We want to find the biaxial strain in its plane at which NbWSe3S (single layer) has a mean nearest-neighbour distance of 2.5123 Å, to within 0.0010 Å, using CHGNet 0.3.0 in the chgnet package. The settings open to us are 0, +0.8, +1.6 and +3.2 %, and no runs are possible in between.

The first run, at +1.6 %, gives 2.5191 Å. Our current value is too high. Physics points the way here: stretching a crystal usually moves its atoms apart. Following that, we moved to 0 % and obtained 2.5083 Å.

A straight line through the last two runs reaches the target at about +0.59 %. The nearest available setting is +0.8 %, and it gives 2.5125 Å. This lies within the tolerance of the target, so the search ends here, after three runs.